Calculations with PBEsol in VASP 6.6.1 are used to search 13 crystals of space group P3m1 for a volume per atom of 16.41 Å³, within 0.70 Å³. One candidate is calculated at a time. For all candidates, the mean atomic mass is available in advance, as given in the following table.

| candidate | mean atomic mass (u) |
|---|---|
| ZnHg2Te2S | 125.64 |
| Ti2TaSi3C6 | 36.08 |
| Mn3Co2PtSb3 | 93.67 |
| ZrNb2Mo3N6 | 54.08 |
| CdAu3Pb | 182.10 |
| TiCo2Cu | 57.32 |
| HgPbSe2 | 141.43 |
| InCuSe2 | 84.08 |
| ZrNb4AlN6 | 47.82 |
| Zn3CuO4 | 40.46 |
| BaTiO3 | 46.64 |
| InB5Sb4As2 | 67.15 |
| Ga2In2AsN3 | 60.75 |

Previous results for crystals of space group P3m1 suggest that a higher mean atomic mass is mostly accompanied by a larger volume per atom. The next candidate is chosen on this basis.

For HgPbSe2, the first candidate, the calculated volume per atom is 33.35 Å³.

The result lies above the target, so Ti2TaSi3C6 is taken next because of its lower mean atomic mass of 36.08 u. It gives 11.74 Å³.

The linear estimate based on the last two results corresponds to a mean atomic mass of approximately 58.85 u. The next candidate is therefore TiCo2Cu, with 57.32 u, which gives 11.85 Å³.

With the result too low, a candidate with a higher mean atomic mass is selected, namely InCuSe2 at 84.08 u. It yields 24.09 Å³.

Drawing a straight line through the two most recent results gives a mean atomic mass of roughly 67.29 u. Among those left, InB5Sb4As2 (67.15 u) is nearest and yields 18.61 Å³.

A linear estimate from the last two results places the target near a mean atomic mass of 60.35 u. The closest remaining candidate is Ga2In2AsN3, at 60.75 u. Its result is 15.99 Å³.

The search is therefore complete, with this crystal as the result after six runs.